Calculations with PBE+D4 in CP2K are used to find the biaxial strain in its plane at which GaTe (single layer) has an ionisation energy of 5.264 eV, to within 0.004 eV. No settings other than 0, +1.5, +3 and +6 % were considered in the runs.

A first run at 0 % gives 5.306 eV. A value that is too high was obtained in the first run, which used the extreme setting. Only one side is therefore left, and +1.5 % is run next, giving 5.263 eV. With this, the tolerance is satisfied. In total, two runs were made.